### Exercise: matching an electron affinity within a set of films with (110) faces

Among 14 films with (110) faces, we search for one with an electron affinity of 1.33 eV within 0.20 eV, calculating each candidate separately with PBEsol in GPAW.

From earlier calculations we already have the mean nearest-neighbour distance for every candidate:

\begin{tabular}{lrrr}
\hline
candidate & crystal structure & film & mean nearest-neighbour distance (Å) \\
\hline
RbKCl2(110) & – & 9 Å, Rb at the surface & 3.0901 \\
LiCl(110) & rock salt & 5.4 Å & 2.4728 \\
SnSiO4(110) & C222\_1 & 5.1 Å & 1.7138 \\
GeO2(110) & I-42d & 5.4 Å & 1.7196 \\
CdTe(110) & zinc blende & 6.9 Å & 2.7608 \\
Li2S(110) & antifluorite & 10.1 Å & 2.4189 \\
Cs2NaFeF6(110) & Fm-3m & 6.1 Å & 2.1646 \\
Nb2O5(110) & C2/m & 7.3 Å & 1.8177 \\
Cd2TeSe(110) & Pmn2\_1 & 8.0 Å & 2.5855 \\
InAs(110) & – & 11 Å, As at the surface & 2.6194 \\
GeS2(110) & I-42d & 5.9 Å & 2.1407 \\
KCl(110) & CsCl type & 10.6 Å & 3.2017 \\
CdO(110) & zinc blende & 5.4 Å & 2.0995 \\
Pb2TeS(110) & P4/mmm & 9.4 Å & 2.9462 \\
\hline
\end{tabular}

Earlier results for films with (110) faces show that those with a larger mean nearest-neighbour distance mostly have a smaller electron affinity. This guides the choice of the next candidate.

For CdO(110), the first candidate, the result is 4.85 eV. Too high, then. Next is KCl(110), whose mean nearest-neighbour distance of 3.2017 Å is larger, and it yields 1.21 eV. That result matches the target of 1.33 eV, and the search stops after two runs.